Search over biaxial strain in the (001) plane for a target mean nearest-neighbour distance in Hg4Te2SeS (Aem2)

The aim is to determine the biaxial strain in the (001) plane for which Hg4Te2SeS (Aem2) attains a mean nearest-neighbour distance of 2.6587 Å, within a tolerance of 0.0005 Å. The calculations are carried out in SIESTA 5.4.2 with PBEsol. Calculations are available only at the following settings: -2.25, -1.5, -0.75 and 0 %.

A first calculation at 0 % returns 2.6654 Å.

So far the result is too high. It is known that stretching a crystal usually moves its atoms apart. The search therefore moves to −1.5 %, which yields 2.6590 Å. The deviation from the target is within the tolerance, and the search stops here.